### A target volume per atom among crystals of two elements

The search covers 12 crystals of two elements and seeks a volume per atom of 16.88 Å³, within 0.80 Å³. The volume per atom of each candidate is calculated separately with PBEsol+SOC in the unnamed plane-wave code.

For all candidates, the mean atomic mass is already available, as listed below.

```
candidate    structure  mean atomic mass (u)
CsBr         CsCl type                   106
TiRh            P4/mmm                    75
SrCl2         fluorite                    53
MgTe          wurtzite                    76
MoS2               R3m                    53
BeSe       zinc blende                    44
ZrN          rock salt                    53
YTe          rock salt                   108
MgSe         rock salt                    52
NaI          rock salt                    75
ZnS           wurtzite                    49
GeSe         rock salt                    76
```

Among crystals of two elements, a higher mean atomic mass mostly goes with a larger volume per atom, according to earlier results. The search makes use of this. Starting with CsBr, the volume per atom is found to be 38.12 Å³. Too high a value calls for a lower mean atomic mass, so MgSe (52 u) follows. It gives 20.25 Å³. The result lies above the target. The search therefore moves to BeSe, whose mean atomic mass is lower at 44 u, and obtains 16.86 Å³. This is the crystal that was looked for, and the search ends.